Search over pressure for SnSe2 (CdI2 type). Goal: minimum optical phonon frequency = 143 cm⁻¹ within 2 cm⁻¹. Runs: PBE+D3(BJ), VASP. Runs are available only at 0, 2, 4, 6 and 8 GPa.

Initial setting 0 GPa, result 123 cm⁻¹.

Result of the first run is below the target. That run already sat at the limit of the range, so the search can only move one way. 4 GPa gives 142 cm⁻¹. This is within the tolerance around the target of 143 cm⁻¹, so the search ends here after two runs.